Reaching a target volume per atom in WMo3 (P2/m) through the strain along [001] under uniaxial stress

To find the strain along [001] under uniaxial stress at which WMo3 (P2/m) has a volume per atom of 15.77 Å³ (within 0.02 Å³), I ran r2SCAN calculations in VASP. Only -2.4, -1.2, 0, +1.2 and +2.4 % are available as settings for the runs.

I started at -2.4 %, which gives 15.62 Å³.

So far the value is too low. The next setting follows from the fact that stretching a crystal usually gives it more volume, which points to -1.2 %. Its result is 15.69 Å³.

A linear estimate from the last two points puts the target near +0.2 %. The closest setting that can be run is 0 %, and it gives 15.77 Å³.

This is within tolerance: 15.77 Å³ at 0 %, against a target of 15.77 Å³, reached in three runs.

For reference, this is the full list of runs, in the sequence they were carried out:

```
strain (%),volume per atom (Å³)
-2.4,15.62
-1.2,15.69
0,15.77
```